## Searching among antimony-doped crystals for a chosen substitution energy

Among 12 antimony-doped crystals, we look for one whose substitution energy is 1.157 eV, to within 0.200 eV. Each candidate is calculated separately with PET-OMat-S, using UPET. From earlier calculations, the distance to the site's neighbours of each candidate is already known. The values are listed below.

<table>
<tr><th>candidate</th><th>crystal structure</th><th>defect</th><th>mean distance to neighbours (Å)</th></tr>
<tr><td>CuAgHgGeTe4</td><td>I-4</td><td>Sb-doped, cell of 32 atoms</td><td>2.9017</td></tr>
<tr><td>MgSiO3</td><td>C2/c</td><td>Sb-doped, cell of 60 atoms</td><td>1.9310</td></tr>
<tr><td>LaMg4Si3</td><td>P4/mmm</td><td>Sb-doped, cell of 32 atoms</td><td>2.8968</td></tr>
<tr><td>ZnS</td><td>R3m</td><td>Sb-doped, cell of 30 atoms</td><td>2.5578</td></tr>
<tr><td>TiSe2O6</td><td>P2_1/c</td><td>Sb-doped, cell of 36 atoms</td><td>2.0341</td></tr>
<tr><td>PbSnS2</td><td>Pmmm</td><td>Sb-doped, cell of 24 atoms</td><td>3.0571</td></tr>
<tr><td>Si5Ge3</td><td>P-43m</td><td>Sb-doped, cell of 64 atoms</td><td>2.5987</td></tr>
<tr><td>SiSn7</td><td>P-43m</td><td>Sb-doped, cell of 32 atoms</td><td>2.9495</td></tr>
<tr><td>Si3Ge5Sn3C</td><td>P3m1</td><td>Sb-doped, cell of 36 atoms</td><td>2.7036</td></tr>
<tr><td>MgTiO3</td><td>R3c</td><td>Sb-doped, cell of 40 atoms</td><td>1.9774</td></tr>
<tr><td>TiN</td><td>rock salt</td><td>Sb-doped, cell of 54 atoms</td><td>2.1446</td></tr>
<tr><td>Si7Ge5</td><td>R3</td><td>Sb-doped, cell of 24 atoms</td><td>2.6217</td></tr>
</table>

For antimony-doped crystals, earlier results suggest a simple trend: the distance to the site's neighbours and the substitution energy tend to move in opposite directions, so a larger distance to the site's neighbours mostly means a lower substitution energy. We let this trend guide the search.

We begin with Sb-doped SiSn7, which gives -0.305 eV.

That lies below the target, so we look for a smaller distance to the site's neighbours. The choice is Sb-doped Si3Ge5Sn3C, whose distance to the site's neighbours is 2.7036 Å, and the result is 0.685 eV.

From a linear estimate based on the last two runs, the target should lie at a distance to the site's neighbours near 2.5864 Å. The closest candidate left is Sb-doped Si5Ge3, with 2.5987 Å. Its result is 0.744 eV.

We are below the target, and a crystal with a smaller distance to the site's neighbours comes next: Sb-doped ZnS, at 2.5578 Å. Its result is 3.050 eV.

At this point the search has found no crystal that fits. The wanted distance to the site's neighbours should lie between 2.5578 Å and 2.5987 Å, as the results and the guiding rule indicate, and no candidate left to try lies in that range. Across four runs, the closest value was 0.744 eV, for Sb-doped Si5Ge3.